**Adjustment of the biaxial strain in the (0001) plane for a chosen electronic permittivity of AlAgS2 (P6_3/mmc)**

Calculations with the unnamed plane-wave code at the r2SCAN+D3(BJ) level were used to find the biaxial strain in the (0001) plane for which the electronic permittivity of AlAgS2 (P6_3/mmc) lies within 0.01 of 6.25. The structures used here had previously been relaxed with r2SCAN. Only a fixed set of settings could be run, namely 0, +1, +2 and +3 %.

At +2 %, the first calculation yielded 6.16. The value was too low. Since one run alone does not indicate the direction, a second run followed at 0 %, giving 6.36. The last two runs, joined by a straight line, point to about +1.1 %. I therefore calculated at +1 % and obtained 6.25. This falls within the tolerance, and the search was complete.